Finding the pressure that gives Ti3NbSi2Ge2 (Pmmm) a chosen lattice parameter b

For Ti3NbSi2Ge2 (Pmmm), I searched for the pressure that gives a lattice parameter b of 4.371 Å within 0.008 Å, using calculations with PBEsol in Quantum ESPRESSO. The settings available to me were 0, 2.5, 5 and 7.5 GPa, and no others.

I started at 0 GPa and got 4.484 Å. The value so far was too high. Since pressure usually shortens the lattice parameters, I moved to 5 GPa, which gave 4.394 Å. That step was in the right direction, though not large enough, so I kept going to 7.5 GPa. There I got 4.355 Å. Neither 5 GPa nor 7.5 GPa gives a result within the tolerance of the target, although the target of 4.371 Å lies between their results and the two settings are neighbours. The best I could get was 4.355 Å with 7.5 GPa. A straight line between the two results reaches the target at roughly 6.5 GPa.